For Nb2C (Pnma) we ask which thickness of a film with (100) faces gives a density of states near the Fermi level of 0.71 states/eV per atom within 0.02 states/eV per atom. The answer comes from a series of PBEsol calculations carried out in VASP. Keep in mind that runs are possible only at 5.4, 10.9, 16.3 and 21.7 Å.

Our first calculation is at 5.4 Å. It gives 0.97 states/eV per atom. The first run used a setting at one end of the range, and its value came out too high. That leaves only settings on one side, so the next run uses 16.3 Å, which gives 0.55 states/eV per atom. The target is bracketed by 5.4 Å and 16.3 Å. A run at 10.9 Å, between the two, gives 0.71 states/eV per atom. This matches the target of 0.71 states/eV per atom within the tolerance, so the search stops after three runs.